Share of P replaced by As required for a target lattice parameter b in AlGa3In2P6 (Cm)

At which share of P replaced by As does the lattice parameter b of AlGa3In2P6 (Cm) come to 3.929 Å, within 0.008 Å? Calculations with PBEsol in VASP answer this. Only the settings 0, 16.7, 50, 83.3 and 100 % can be used for the calculations.

A first run at 100 % gives 4.089 Å. The starting setting sat at the edge of what is available, and the value it produced is too high. That leaves only settings on one side. Running 50 % next gives 4.002 Å. The last step went the right way but not far enough, so the next run is at 0 %, further on. It gives 3.933 Å. This meets the tolerance, and no further runs are needed.

The following table gives each run in turn, in the same order as the calculations were done.

| share replaced (%) | b (Å) |
|---|---|
| 100 | 4.089 |
| 50 | 4.002 |
| 0 | 3.933 |